Using PW91 in SIESTA 5.4.2, we search for the share of Ti replaced by Hf at which La2Ti2O7 (Fd-3m) has a volume per atom of 13.168 Å³, to within 0.070 Å³. Calculations are available only at 0, 25, 50, 75 and 100 %.

We begin at 50 %, which gives 13.809 Å³. With the value too high and only one point available, the direction is unclear. A second run at 75 % gives 14.127 Å³. The last step moved in the wrong direction, so the next run is at 25 %, on the other side. It gives 13.476 Å³. From the last two runs, a linear estimate puts the target at about 1 %. The closest available setting is 0 %, which gives 13.152 Å³. This result lies within the tolerance, which ends the search after four runs.